**Searching crystals with the wurtzite structure for a target minimum direct gap**

This record asks which of 10 crystals with the wurtzite structure has a minimum direct gap of 3.61 eV, to within 0.10 eV. The minimum direct gap is calculated for one candidate at a time with HSEsol in VASP. All structures were relaxed with PBEsol in an earlier step, and were not relaxed again for these calculations.

The table below gives the known mean atomic mass for every candidate.

| candidate | mean atomic mass (u) |
|---|---|
| HgS | 116 |
| CdS | 72 |
| ZnO | 41 |
| SiSn | 73 |
| MgO | 20 |
| GaSb | 96 |
| ZnS | 49 |
| ZnSe | 72 |
| BP | 21 |
| SnC | 65 |

The choice was guided by earlier results for crystals with the wurtzite structure: where the mean atomic mass is higher, the minimum direct gap is mostly smaller. First candidate: ZnS, 3.39 eV. The value is below the target, so ZnO is chosen for its lower mean atomic mass of 41 u. Its result is 2.41 eV. Contrary to the rule of thumb, ZnO ended up further from the target. Evidently mean atomic mass is not all that counts. The search goes on. With the result too low, the next choice is MgO, which has a lower mean atomic mass (20 u). The calculation gives 4.99 eV. On a linear estimate the target corresponds to a mean atomic mass of about 31 u. Among those left, BP lies closest with 21 u. Its result is 3.60 eV. The search ends with this crystal, whose result is within the tolerance.